## Finding the strain along [11-20] under uniaxial stress that gives MgTiO3 (R-3) a wanted volume per atom

The aim is to find the strain along [11-20] under uniaxial stress at which MgTiO3 (R-3) has a volume per atom of 10.09 Å³, to within 0.01 Å³. Runs are made with PBEsol in VASP. The available settings are -3, -2, -1 and 0 %. Runs at other values are not possible.

Starting at -2 %, the value comes out as 10.12 Å³. Current value: too high. Because stretching a crystal usually gives it more volume, the search moves toward -3 %. Result: 10.09 Å³. Since this lies within the tolerance, the setting is accepted and the search ends.